This section looks for the strain along [11-20] under uniaxial stress at which the minimum direct gap of MgTe (wurtzite) is 2.318 eV, within 0.009 eV. All runs use PBEsol in the unnamed code. The accessible settings are limited to -3, -2, -1 and 0 %, and no intermediate values can be run.

A first run at 0 % yields 2.388 eV.

With the first run at the end of the available range and its result too high, all remaining candidates lie on one side. −1 % is tried next and gives 2.376 eV.

Right direction, but not far enough yet. At −3 %, further along, the result is 2.295 eV.

Drawing a straight line through the last two results points to about −2.4 %. At −2 %, the nearest setting available, the result is 2.339 eV.

Between the neighbouring settings −3 % and −2 % lies the target of 2.318 eV, but neither result is within the tolerance. The nearest result belongs to −2 %, at 2.339 eV. Interpolating linearly between the two gives about −2.5 % as the point where the target would be reached.